**Finding the biaxial strain in the (001) plane that gives TaNbO5 (Cm) the wanted band gap**

At which biaxial strain in the (001) plane does the band gap of TaNbO5 (Cm) come to 5.392 eV, within 0.010 eV? Calculations with GLLB-SC in GPAW answer this. The crystal structures were relaxed beforehand with r2SCAN, a different method from the one used for these values. Runs can only be set up at the following settings: -2.25, -1.5, -0.75 and 0 %.

A first calculation at 0 % yields 5.199 eV. Since the starting setting was an extreme one and its result came out too low, the search can only move in one direction. Trying -0.75 % gives 5.302 eV. From a linear estimate based on the last two runs, the target lies near -1.41 %. The closest setting we can use is -1.5 %, giving 5.394 eV. This result lies within the tolerance, and the search ends here.